The biaxial strain in the (010) plane at which ZrSnSe2S2 (Cm) reaches a target volume per atom

Which biaxial strain in the (010) plane yields a volume per atom of 25.1 Å³ (within 0.1 Å³) for ZrSnSe2S2 (Cm)? We answer with PBEsol calculations in GPAW. The set of possible settings consists of -3, -1.5, 0, +1.5 and +3 % and nothing in between.

The search begins at 0 %, which gives 24.5 Å³. We know that stretching a crystal usually gives it more volume. With the current value too low, this points to +3 %, which yields 25.6 Å³.

The linear estimate from the last two runs points to about +1.6 %. We run at +1.5 %, the closest available setting, and obtain 25.0 Å³. The result meets the target 25.1 Å³ within the tolerance, and we stop here after three runs.